This section searches 11 films that contain silicon for an ionisation energy of 4.527 eV, with a tolerance of 0.200 eV. Each candidate is calculated in turn with HSE06@PBE using GPAW 26.7.0. The crystal structures used in these calculations had previously been relaxed with PBE. The band gap of the candidates, as obtained in earlier calculations, is summarised in the following table.

| candidate | crystal structure | film | band gap (eV) |
|---|---|---|---|
| Si2CN4(100) | Aea2 | 5.5 Å | 4.9 |
| Si4Ge(100) | C2/m | 5.6 Å, H-capped | 2.6 |
| MgSiN2(11-20) | R3m | 6.2 Å | 2.9 |
| SiGeN2O(010) | Cc | 5.7 Å | 3.3 |
| SiGe5(010) | Imm2 | 18.1 Å, H-capped | 1.0 |
| SiC(10-10) | wurtzite | 5.4 Å, H-capped | 4.5 |
| Si4SeO7(110) | – | 12 Å, Se at the surface | 3.8 |
| SiGe(100) | Pmna | 6.0 Å, H-capped | 2.1 |
| SiGeO4(100) | Cmmm | 6.1 Å | 4.9 |
| SnSiO4(110) | C222_1 | 15.8 Å | 4.2 |
| Si2SnC3(100) | Imm2 | 9.7 Å | 1.0 |

Within films that contain silicon, earlier results link a larger band gap to a higher ionisation energy in most cases. The candidates are chosen accordingly.

For SiGe(100), the first candidate, the calculation gives 5.111 eV.

Too high a value calls for a smaller band gap, so SiGe5(010) (1.0 eV) follows. It gives 4.660 eV.

This crystal fulfils the condition, which concludes the search.